Finding the biaxial strain in the (001) plane that gives Al6Co2RhRu3 (Cm) the wanted mean nearest-neighbour distance

Goal: find the biaxial strain in the (001) plane that brings the mean nearest-neighbour distance of Al6Co2RhRu3 (Cm) to 2.528 Å, give or take 0.004 Å. Method: PET-OMat-S, code: UPET. Only -3.6, -2.4, -1.2 and 0 % are available as settings for a run.

Starting point: -3.6 %, which gives 2.456 Å. The value so far is too low. Since stretching a crystal usually moves its atoms apart, the next setting to try is -2.4 %, which gives 2.484 Å. From the last two runs, a straight line predicts the target at roughly -0.5 %. The nearest setting on offer is 0 %. It yields 2.529 Å. This is close enough to the target of 2.528 Å, and the search stops after three runs.

To keep the record complete, every run described above appears in the table below, earliest first.

| strain (%) | mean nearest-neighbour distance (Å) |
|---|---|
| -3.6 | 2.456 |
| -2.4 | 2.484 |
| 0 | 2.529 |